Calculations with r2SCAN, carried out in VASP, were used to determine the share of As replaced by Sb at which the density of AlAs (rock salt) equals 5.238 g/cm³ within 0.030 g/cm³. Calculations are available only at the following settings: 0, 25, 50, 75 and 100 %.

The search begins at 0 %, where the result is 4.655 g/cm³. A value that is too low at the outermost setting leaves only one direction open. This was the outcome of the first run, and the search continued with 25 %, which gave 4.799 g/cm³. Continuing in the same direction, the calculation at 50 % gives 4.949 g/cm³. On a straight line through the last two results, the target lies at approximately 98 %. At 100 %, the closest available setting, the value is 5.252 g/cm³. The search is complete. The setting 100 % gives 5.252 g/cm³, within the tolerance.